Biaxial strain in the (10-10) plane required for a target mean nearest-neighbour distance in AlGaO3 (R32)

At which biaxial strain in the (10-10) plane does the mean nearest-neighbour distance of AlGaO3 (R32) come to 1.903 Å, within 0.002 Å? Calculations with PBE in CP2K answer this. Only the settings -3.6, -2.4, -1.2 and 0 % can be used for the calculations.

The first run, at 0 %, gives 1.918 Å. The value so far is too high. Since stretching a crystal usually moves its atoms apart, the next run moves to −1.2 %, which gives 1.902 Å. That is within the accepted range of the target, so the search finishes here. Interpolation between the runs puts the exact value of 1.903 Å at about −1.12 %.